We search 13 crystals that contain yttrium for a net spin moment per atom of 1.355 μB. The tolerance is 0.040 μB. Candidates are calculated one at a time with PBE in VASP 6.6.1. For each candidate, earlier calculations provide the mean nearest-neighbour distance. These values are collected below.

```
candidate,structure,mean nearest-neighbour distance (Å)
YCo5,P6/mmm,2.497
LaY2TiO6,P3m1,2.242
NaYVO4,I4mm,1.994
YFe3,R-3m,2.577
Y2AlFeO6,Fm-3m,2.007
BaYFeCuO5,P4mm,2.085
TbY2ClO4,P4/mmm,2.364
YTi2Al3O9,Cmmm,1.895
LaYMnO4,I4mm,2.080
LaYTi2O6,P-3m1,2.057
YScMn2O6,P-3m1,1.983
YFeBiO,P4/nmm,2.484
RbYMn2O6,P-6m2,2.071
```

Among crystals that contain yttrium, a larger mean nearest-neighbour distance mostly goes with a larger net spin moment per atom. Earlier results show this. It guides which candidate to try next. The search begins with TbY2ClO4, which gives 0.756 μB. The last result is too low. So the next candidate has a larger mean nearest-neighbour distance: YCo5, at 2.497 Å. It gives 1.172 μB. Linear estimate from the last two results: mean nearest-neighbour distance about 2.556 Å. Closest remaining candidate YFe3 (2.577 Å) gives 1.381 μB. The target was 1.355 μB. This crystal meets it, so the search stops here.